**Selecting from crystals of two elements by their density**

Here we search among 11 crystals of two elements for one with a density of 6.081 g/cm³, within 0.400 g/cm³. Each candidate is calculated in turn with PBE in VASP.

For every candidate we already know the mean atomic mass, given in the following table.

```
candidate	structure	mean atomic mass (u)
Ta2C	CdI2 type	124.6
TaAs2	P6_222	110.3
AgSn2	P6/mmm	115.1
Ni3Pd2	C2/m	77.8
In3Ag7	C2	110.0
Sn4O5	I4/m	61.6
CuAu5	R32	174.7
Co2Rh	C2/m	73.6
NiF2	P4_2/mnm	32.2
Si3Pb	P3m1	72.9
Zr2Ga	I4/mcm	84.1
```

Previous results for crystals of two elements point to a simple trend, in which those with a higher mean atomic mass mostly also have a higher density. The choice of candidates follows this trend.

Starting with Zr2Ga, we get 6.810 g/cm³. That is too high, so next comes a crystal with a lower mean atomic mass: Ni3Pd2, whose mean atomic mass is 77.8 u. It gives 10.089 g/cm³. With Ni3Pd2, the result went away from the target, contrary to the rule of thumb. Clearly the mean atomic mass is not the whole story, but we continue. To bring the result down, we choose NiF2, whose mean atomic mass is lower at 32.2 u. The calculation gives 4.669 g/cm³. The result is below the target, so we pick a crystal with a higher mean atomic mass. Sn4O5, at 61.6 u, gives 6.099 g/cm³. So this is the crystal in question, and no further candidates need to be checked.